A target maximum gap near the Fermi level among indium-doped crystals

The aim is to find, among 10 indium-doped crystals, one with a maximum gap near the Fermi level of 3.732 eV, within 0.100 eV. Candidates are calculated one after another with r2SCAN in VASP.

For each candidate, the change in volume per atom is already known from previous calculations. The table lists these values.

| candidate | crystal structure | defect | change in volume (%) |
|---|---|---|---|
| CdP2 | Pna2_1 | In-doped, cell of 24 atoms | 0.8 |
| Rb2SnBr6 | Fm-3m | In-doped, cell of 36 atoms | -0.5 |
| HfZn2SnO6 | R3 | In-doped, cell of 40 atoms | 2.4 |
| Si2Sn | I-4m2 | In-doped, cell of 30 atoms | 0.0 |
| ZnHgSeS | Pmm2 | In-doped, cell of 32 atoms | 1.1 |
| Ba2TiSnO6 | Fm-3m | In-doped, cell of 40 atoms | 1.2 |
| SnSiO4 | Cmmm | In-doped, cell of 24 atoms | 1.5 |
| TiGeO4 | Cmmm | In-doped, cell of 24 atoms | 4.6 |
| SiGeO4 | Cmmm | In-doped, cell of 24 atoms | 5.5 |
| SnSeS | I4_1md | In-doped, cell of 24 atoms | -0.2 |

For indium-doped crystals, earlier results show that the maximum gap near the Fermi level is mostly larger where the change in volume per atom is larger. This helps in choosing which candidate to try.

In-doped Si2Sn is calculated first. The result is 0.316 eV. Too low. The search moves to a larger change in volume per atom and takes In-doped TiGeO4 (4.6 %). Its result is 1.990 eV. The value lies below the target, so the next candidate needs a larger change in volume per atom. In-doped SiGeO4, with 5.5 %, gives 3.687 eV. This crystal meets the target, which ends the search after three runs.